We ask what thickness of a film with (001) faces brings the density of states near the Fermi level of Hf2NbN3 (Immm) to 0.66 states/eV per atom, allowing a deviation of 0.01 states/eV per atom. The answer is sought through calculations with PBEsol in VASP. At our disposal are runs at the settings 4.7, 9.5, 14.2 and 19 Å and at no others, and it is within this set that the answer has to be found.

At 19 Å, the starting point, the result is 0.41 states/eV per atom.

The search began at an end of the available settings, where the result proved too low. With every remaining option on the opposite side, the natural next step was 9.5 Å, and it produced 0.51 states/eV per atom.

Moving on in the same direction, as the last step did not go far enough, we reach 4.7 Å, where the calculation gives 0.66 states/eV per atom.

This meets the target 0.66 states/eV per atom within the tolerance, which concludes the search after three runs.